## AgPb3 (I4/mmm): biaxial strain in the (100) plane required for a given strain normal to the plane

Calculations with PBEsol in VASP are used to find the biaxial strain in the (100) plane at which the strain normal to the plane of AgPb3 (I4/mmm) equals -1.39 % to within 0.30 %. The search is confined to -1.5, -0.75, +0.75 and +1.5 %, since runs are possible at these settings only.

The initial calculation is made at -1.5 % and returns 2.65 %.
The result so far is too high, and a crystal that is stretched in a plane usually gets thinner across it. On that basis the search continues with -0.75 %, which returns 1.28 %.
By a linear estimate the target lies at about +0.71 %. The nearest setting, +0.75 %, is run next and gives -1.35 %.
That meets the target of -1.39 % within the set tolerance, so no further runs are needed.

The runs described above are listed below in the order in which they were carried out.

\begin{tabular}{lr}
\hline
strain (\%) & normal strain (\%) \\
\hline
-1.5 & 2.65 \\
-0.75 & 1.28 \\
0.75 & -1.35 \\
\hline
\end{tabular}